Among 15 films that contain gallium, one is sought whose ionisation energy equals 4.533 eV to within 0.050 eV. Calculations with PBE in GPAW 26.7.0 are made for a single candidate at a time. Structural relaxation was carried out separately, with PBEsol, before the present calculations were run. The candidates and their band gap, as obtained in earlier calculations, are tabulated below.

\begin{tabular}{lrrr}
\hline
candidate & crystal structure & film & band gap (eV) \\
\hline
Ga2AsP(11-20) & P3m1 & 5.9 Å & 0.91 \\
Ga2InAs2P(100) & I-4m2 & 8.1 Å & 0.90 \\
Ga3Sb2As(100) & I-4m2 & 10.6 Å & 0.45 \\
Al2GaN3(010) & – & 14 Å, Al at the surface & 2.34 \\
AlGaAsN(11-20) & R3m & 3.5 Å & 2.22 \\
GaTlTe2(101) & I4/mcm & 10.5 Å & 0.51 \\
ZnGa2S4(101) & I-42m & 18.6 Å & 1.95 \\
Ga2AsN(11-20) & P3m1 & 7.1 Å & 0.65 \\
AlGaSbP(11-20) & P3m1 & 4.1 Å & 1.61 \\
AlGa2As2P(11-20) & P3m1 & 5.9 Å & 0.30 \\
Sc2GaN3(001) & I4/mmm & 6.6 Å & 0.97 \\
Li3AlGa2O6(010) & C2/m & 13.0 Å & 2.77 \\
AlGaIn2P4(010) & Cm & 6.0 Å & 1.15 \\
Al2GaSb3(11-20) & P3m1 & 10.9 Å & 0.51 \\
AlGa2P2N(100) & Imm2 & 5.4 Å & 0.20 \\
\hline
\end{tabular}

Among films that contain gallium, a larger band gap has mostly gone with a higher ionisation energy in earlier results. This trend is used to choose which candidate to try. Starting with GaTlTe2(101) gives an ionisation energy of 4.624 eV. This is too high, so a crystal with a smaller band gap comes next: Ga3Sb2As(100), whose band gap is 0.45 eV. It gives 4.518 eV. This crystal is therefore the one being looked for.